# Search over biaxial strain in the (001) plane for a target band gap in BiFeO3 (P4mm)

The aim here is to find the biaxial strain in the (001) plane at which BiFeO3 (P4mm) has a band gap of 0.348 eV, within 0.010 eV. The band gap was calculated with rev-vdW-DF2 in VASP. Runs could be performed only at -1.6, -0.8, 0, +0.8 and +1.6 %.

The search begins at 0 %, with a result of 0.426 eV. The value is above the target. Since one run alone cannot tell us which way to go, we tried -1.6 % next and obtained 0.263 eV. A straight line through the last two runs reaches the target at about -0.77 %. The nearest available setting is -0.8 %, which gives 0.345 eV. The result falls within the tolerance, which completes the search after three runs.